At which share of Se replaced by Te does the mean nearest-neighbour distance of CaSe (rock salt) reach 2.98 Å, within 0.01 Å? Calculations with PET-OMat-S in UPET 0.3.1 should answer this. Only a fixed set of settings can be run here: 0, 25, 50, 75 and 100 %.

We start at 100 % and get 3.20 Å.

Too high on the first run, at the edge of the range. Only one direction is left to search. With 50 %, the result is 3.10 Å.

Closer, but not there yet. We continue to 25 % and get 3.04 Å.

The direction is right but the step was too short. Going further, to 0 %, gives 2.98 Å.

This meets the target, and we stop.